Finding the strain along [001] under uniaxial stress at which Si3GeSn2 (Imm2) reaches the wanted volume per atom

At which strain along [001] under uniaxial stress does the volume per atom of Si3GeSn2 (Imm2) come to 24.976 Å³, within 0.020 Å³? We answer this with r2SCAN calculations in GPAW. The available settings are limited to -1.6, -0.8, 0, +0.8 and +1.6 %.

We start at +1.6 % and obtain 25.157 Å³.

So far the result is too high, and stretching a crystal usually gives it more volume. The search therefore moves to 0 %, giving 24.979 Å³.

The target, 24.976 Å³, is met within tolerance. Search complete.